## Finding the biaxial strain in the (001) plane at which Si7Ge3 (Imm2) reaches a target volume per atom

The aim is the biaxial strain in the (001) plane that brings the volume per atom of Si7Ge3 (Imm2) to 20.85 Å³, within 0.06 Å³. Calculations with r2SCAN in the unnamed plane-wave code answer this. Calculations are available only at -1.5, 0, +1.5 and +3 %.

The calculation at +1.5 % comes first and gives 21.24 Å³.
As stretching a crystal usually gives it more volume and the result so far is too high, the search moves to 0 %, giving 20.84 Å³.
The result matches the target of 20.85 Å³ within tolerance, and no further runs are needed.
Between the runs, interpolation gives about +0.04 % for exactly 20.85 Å³.